We ask at which biaxial strain in the (001) plane the density of ZrHfO4 (Pc) reaches 8.64 g/cm³, within 0.01 g/cm³, and answer with PBEsol calculations in Quantum ESPRESSO 7.5. Runs are available at -2.4, -1.6, -0.8 and 0 % and at no other setting.

We start at 0 % and obtain 8.37 g/cm³. With the value too low, the study turns to the side that the physics favours, because stretching a crystal usually lowers its density. It runs -0.8 % and obtains 8.46 g/cm³. From the last two runs, a linear estimate puts the target at about -2.40 %. The run at -2.4 %, the nearest available setting, returns 8.64 g/cm³. The run at -2.4 % gives 8.64 g/cm³, which meets the target of 8.64 g/cm³. The search takes three runs.